## Screening films that contain iron for a prescribed net spin moment per atom

This search goes through 11 films that contain iron to find a net spin moment per atom of 1.63 μB within 0.06 μB. The calculations use PBEsol in GPAW 26.7.0, one candidate at a time.

For each candidate, the mean nearest-neighbour distance has been calculated before. These values are summarised in the table that follows.

| candidate | crystal structure | film | mean nearest-neighbour distance (Å) |
|---|---|---|---|
| FeNi(001) | Pmma | 17.2 Å | 2.4510 |
| Ga3Fe(001) | P4_2/mnm | 13.0 Å | 2.3779 |
| FeCu(111) | – | 8 Å, Fe at the surface | 2.5216 |
| FeSi(001) | P2_13 | 4.4 Å | 2.2917 |
| FeRh(110) | CsCl type | 8.4 Å | 2.5349 |
| Fe2NiPt(110) | Pmmm | 4.2 Å | 2.4439 |
| AlFeCoNi(110) | P4mm | 8.1 Å | 2.3886 |
| FeNiB2(010) | Pmc2_1 | 3.9 Å | 1.8603 |
| FeGe(10-10) | P6/mmm | 5.7 Å | 2.4011 |
| MnFeCoPt(110) | P4mm | 6.0 Å | 2.4521 |
| FeB(001) | Pnma | 5.9 Å | 1.8939 |

The choice of candidates is guided by earlier results for films that contain iron. In these, the net spin moment per atom is mostly larger when the mean nearest-neighbour distance is larger. The first candidate is MnFeCoPt(110), with a net spin moment per atom of 2.19 μB. The result is above the target. A smaller mean nearest-neighbour distance is chosen next: FeSi(001), with 2.2917 Å, which gives 0.76 μB. A linear estimate gives a mean nearest-neighbour distance of about 2.3893 Å. Among the remaining candidates, AlFeCoNi(110) comes closest at 2.3886 Å. It gives 1.07 μB. Too low a result calls for a larger mean nearest-neighbour distance. The candidate FeNi(001), at 2.4510 Å, gives 1.62 μB. This value is within the tolerance. The search ends with this crystal, after four runs.